# Strain along [001] under uniaxial stress as a control on the band gap of TaAlO4 (Cmc2_1)

This section traces a search for the strain along [001] under uniaxial stress at which the band gap of TaAlO4 (Cmc2_1) equals 3.310 eV, within 0.030 eV, based on PBE calculations performed in the unnamed code. No settings other than -3, -1.5, 0, +1.5 and +3 % were considered in the runs.

At +1.5 %, the initial run returns 3.584 eV. The value is too high, but with only one point the direction is unclear. A run at +3 % gives 3.692 eV. From a linear estimate based on the last two runs, the target should lie near -2.3 %. A run at the nearest available setting, -3 %, gives 3.129 eV. A straight line through the last two runs reaches the target at about -1.1 %. The nearest available setting is -1.5 %, which gives 3.302 eV. This result, 3.302 eV at -1.5 %, is within the tolerance, so -1.5 % is the answer.